Using PET-OMAD-S in UPET, candidates from 14 crystals that contain tantalum are calculated one after the other until one has a mean nearest-neighbour distance within 0.03 Å of 2.58 Å.

Below, each candidate with its mean atomic mass, which is known beforehand.

```
candidate,mean atomic mass (u)
TaMo2CN2 (P-6m2),69
TaCuN2 (R-3m),68
Ta2SbPS2 (Cm),96
TaNbCu6Te8 (P-42m),105
TiTaAl2 (Pmmm),71
TaNb2P3 (Fdd2),77
NaLaTa2O6 (P4/mmm),62
TiTaC2 (C2/m),63
Ta2Si3C5 (I-4m2),51
TaBe12 (I4/mmm),22
TaPt (P4/mmm),188
Ta3Nb2C5 (R3m),79
TiTaSi2Ge2 (C2),72
TiTaSi2 (P-6m2),71
```

For crystals that contain tantalum, past results show a higher mean atomic mass usually together with a larger mean nearest-neighbour distance. Candidates are picked accordingly.

TaCuN2 is calculated first and gives 1.90 Å.

Since this falls short, a candidate with a higher mean atomic mass is chosen: TaNbCu6Te8 (105 u), which returns 2.59 Å.

That matches the target within tolerance, and the search ends with this crystal.